It is to be determined at which biaxial strain in the (001) plane the strain normal to the plane of YAl2 (cubic Laves) is 0.32 %, with a tolerance of 0.03 %. PET-MAD-S 1.6 calculations in UPET 0.3.1 are used for this. Calculations can be carried out only at the following settings: -1, -0.5, +0.5 and +1 %.

A first run was made at -0.5 %, giving 0.14 %. With the value so far being too low, the search is moved towards -1 %, because a crystal that is stretched in a plane usually gets thinner across it. This run gives 0.30 %. The value is accepted, since it falls within the tolerance of the target. The search ends after two runs.